# Biaxial strain in the (0001) plane required for a specified density in Mg3ZnSi2O8 (R-3m)

This memo records a search for the biaxial strain in the (0001) plane at which Mg3ZnSi2O8 (R-3m) has a density of 3.831 g/cm³, within 0.006 g/cm³, using SevenNet-0 in SevenNet 0.13.0. Runs are available only at the following settings: 0, +0.8, +1.6 and +2.4 %.

At 0 %, the first result is 3.912 g/cm³. Status: too high. Because stretching a crystal usually lowers its density, the search moves to +0.8 %, which yields 3.869 g/cm³. A straight line through the last two runs reaches the target at about +1.51 %. The nearest available setting is +1.6 %, which gives 3.827 g/cm³. This is within tolerance of the target, and the search ends.